Setting the ionisation energy of MgZnSeS (P3m1) by thickness of a film with (11-20) faces

Objective: find the thickness of a film with (11-20) faces at which the ionisation energy of MgZnSeS (P3m1) reaches 5.978 eV, within 0.020 eV. Method: PBE calculations in VASP. The accessible settings are limited to 4, 8.1, 12.1 and 16.1 Å.

Run 1 at 4 Å: 6.373 eV. First run at an extreme setting: value too high. Remaining settings are all on one side. Next run: 8.1 Å, result 6.164 eV. The result moved toward the target but did not reach it, so the search continues to 12.1 Å, which gives 6.041 eV. Correct direction, insufficient step. Next: 16.1 Å. Result: 5.980 eV. This is within tolerance of the target, and the search ends.